Finding the biaxial strain in the (0001) plane that gives BaZrNi10 (P6/mmm) a set density

Target: a density of 7.959 g/cm³ for BaZrNi10 (P6/mmm), within 0.020 g/cm³. Calculations with PBE in VASP 6.6.1 search over biaxial strain in the (0001) plane. Available settings for runs: -2, -1, 0, +1 and +2 %, and none in between.

The search starts at 0 % and gets 8.068 g/cm³. So far the result is too high, and stretching a crystal usually lowers its density. The search therefore moves to +2 %: 7.862 g/cm³. A linear estimate from the last two runs puts the target near +1.1 %. The closest setting, +1 %, yields 7.963 g/cm³. That meets the target of 7.959 g/cm³ within tolerance. The search stops here, after three runs.